## Picking out a crystal with the right ionisation energy from films with (010) faces

Here we search among 13 films with (010) faces for an ionisation energy of 4.84 eV. A result within 0.20 eV counts as a match. We calculate the candidates one after another with HSE03 in VASP. The atomic positions and cell shapes come from an earlier relaxation with PBEsol. For each candidate, the band gap is already known from earlier calculations. The table that follows lists them.

| candidate | crystal structure | film | band gap (eV) |
|---|---|---|---|
| Na2SO4(010) | Fddd | 9.8 Å | 5.864 |
| AlGa3Sb4(010) | Cm | 10.8 Å | 0.893 |
| SnS(010) | Pnma | 6.0 Å | 0.940 |
| Sc2AlIn3N6(010) | – | 10 Å, N at the surface | 1.060 |
| ScAlN2(010) | C2/m | 7.6 Å | 1.542 |
| Al5As3P2(010) | Cm | 4.0 Å | 2.573 |
| GeSnO4(010) | P2_1/c | 9.3 Å | 3.117 |
| In3SbAsP(010) | Imm2 | 4.4 Å | 1.523 |
| In3Sb2P(010) | Imm2 | 20.1 Å | 0.731 |
| Ta2O5(010) | – | 13 Å, O at the surface | 2.003 |
| HfTiO4(010) | P2_1/m | 7.7 Å | 5.227 |
| AlH3(010) | Pnnm | 11.0 Å | 3.719 |
| Al4Sb3As(010) | Cm | 8.6 Å | 1.209 |

Earlier results for films with (010) faces show that those with a larger band gap mostly have a higher ionisation energy as well. We can use this to guide our choice among the candidates.

First we take HfTiO4(010), for which the ionisation energy is 8.35 eV. The result is above the target. Moving to a smaller band gap leads to In3SbAsP(010), whose band gap is 1.523 eV. The calculation gives 5.06 eV. A straight line through the last two results puts the target at a band gap of about 1.275 eV. Of the candidates left, Al4Sb3As(010) comes nearest, with 1.209 eV, and it gives 5.30 eV. The result for Al4Sb3As(010) does not follow the rule of thumb and moves away from the target. So we should not rely on the band gap alone. The search continues. To bring the value down, a crystal with a smaller band gap is needed. In3Sb2P(010), with a band gap of 0.731 eV, gives 4.80 eV. That is within the tolerance, which means we have found the crystal we wanted.